Among 11 films that contain tantalum, which one reaches a density of states near the Fermi level of 0.850 states/eV per atom, within 0.030 states/eV per atom? Calculations with LDA in VASP go through them one at a time. Here is the mean nearest-neighbour distance for each candidate, taken from earlier calculations.

```
candidate	crystal structure	film	mean nearest-neighbour distance (Å)
TiTaW2(010)	Cmm2	6.8 Å	2.68
Ta3Nb2N5(11-20)	–	7 Å, Nb at the surface	2.12
Ta2NbCN2(010)	Amm2	9.1 Å	2.04
Ta2NbAl9(100)	C2/m	12.7 Å	2.67
TaNbN2(11-20)	P-6m2	7.3 Å	2.12
TaV2W3(010)	Cmmm	8.9 Å	2.62
TaNbAsP(100)	Imm2	10.0 Å	2.48
Ta2Ni(101)	I4/mcm	9.4 Å	2.49
Ta3W2N5(11-20)	–	7 Å, W at the surface	2.11
TiTaNbMo3(010)	Cmm2	6.8 Å	2.67
TaC(110)	zinc blende	11.8 Å	2.04
```

The choice is guided by a trend seen earlier for films that contain tantalum: those with a larger mean nearest-neighbour distance tend to have a higher density of states near the Fermi level. We start with Ta3Nb2N5(11-20). Its density of states near the Fermi level comes out at 0.529 states/eV per atom. Below target. Next is TaNbAsP(100), chosen for its larger mean nearest-neighbour distance (2.48 Å), and it gives 0.561 states/eV per atom. Since the value falls short, we turn to TiTaW2(010), with a larger mean nearest-neighbour distance of 2.68 Å. The result is 1.227 states/eV per atom. A straight line through the last two results puts the target at a mean nearest-neighbour distance of about 2.57 Å. Of the crystals left, TaV2W3(010) comes nearest, at 2.62 Å, and gives 0.829 states/eV per atom. This crystal fits the target, and the search ends here.